We look for a density of 3.586 g/cm³, within 0.090 g/cm³, among 8 crystals of space group I-4 that contain sulfur. Each candidate gets its own SevenNet-0 calculation in SevenNet 0.13.0. The mean atomic mass is known for every candidate. It is given below:

| candidate | mean atomic mass (u) |
|---|---|
| NiCu2PbS4 | 65.15 |
| Li2ZnSnS4 | 40.78 |
| InCu2BS4 | 47.62 |
| AlCu2BS4 | 36.64 |
| Cu2HgSnS4 | 71.83 |
| AlGaCdS4 | 48.19 |
| InPS4 | 45.67 |
| Cu2ZnSnS4 | 54.93 |

Earlier results for crystals of space group I-4 that contain sulfur show that a higher mean atomic mass mostly goes with a higher density. This guides the choice among these candidates.

InPS4 is calculated first and gives 2.949 g/cm³. The value falls short. A higher mean atomic mass should help, so AlGaCdS4 (48.19 u) is next. It gives 3.399 g/cm³. This is too low. The next candidate should have a higher mean atomic mass. NiCu2PbS4, at 65.15 u, gives 5.382 g/cm³. Since the result is too high, the next choice is Cu2ZnSnS4, with a lower mean atomic mass of 54.93 u. The calculation gives 4.477 g/cm³. The search ends without a match. The results so far and the search rule place the wanted mean atomic mass between 48.19 u and 54.93 u. None of the untried candidates falls in that range. The closest result was 3.399 g/cm³, for AlGaCdS4.